I looked for the share of N replaced by As at which GaN (zinc blende) has a density of 5.954 g/cm³, allowing 0.040 g/cm³ either way, and used r2SCAN in the unnamed code for every run. The settings are limited to 0, 25, 50, 75 and 100 %, so any run has to use one of them.

My first run was at 0 %. It gave 6.112 g/cm³.

The first run, made at the limit of the available settings, produced a value that was too high. All remaining candidates therefore lay on one side of it, and of these I took 25 %, which gave 5.943 g/cm³.

Since this lies within the tolerance, no further runs were needed. The search took two runs in total.